Determination of the pressure at which Ir2Si (P6_3/mmc) attains a prescribed lattice parameter a

The pressure at which the lattice parameter a of Ir2Si (P6_3/mmc) attains 4.128 Å, to within 0.003 Å, is to be determined. For this purpose, calculations are carried out with MACE-MPA-0 using MACE 0.3.16. The settings open to calculation are restricted to 0, 5, 10 and 20 GPa.

A first calculation is made at 0 GPa, giving 4.156 Å. The value obtained so far is too high. Since pressure usually shortens the lattice parameters, the next run is made at 5 GPa, which gives 4.141 Å. From a straight line through the two most recent results, the target is expected at about 9.3 GPa. At 10 GPa, the closest setting available, 4.127 Å is obtained. The tolerance is thereby met, and no further runs are needed.